At what biaxial strain in the (10-10) plane does the in-plane stress of V2GaC (P6_3/mmc) come to 8.54 GPa, within 1.00 GPa? To find out, we ran r2SCAN calculations in the unnamed code at several settings. Only the settings -2.4, -1.2, +1.2 and +2.4 % are available for runs, so the search is limited to these.

The search begins at +1.2 %, where the value is 4.70 GPa. Our current value is too low. Physics points the way here: more stretching needs more tensile stress. Following that, we moved to +2.4 % and obtained 8.91 GPa. That is close enough to the target of 8.54 GPa, and no further runs are needed. If we interpolate between the runs, the value would be exactly 8.54 GPa at roughly +2.29 %.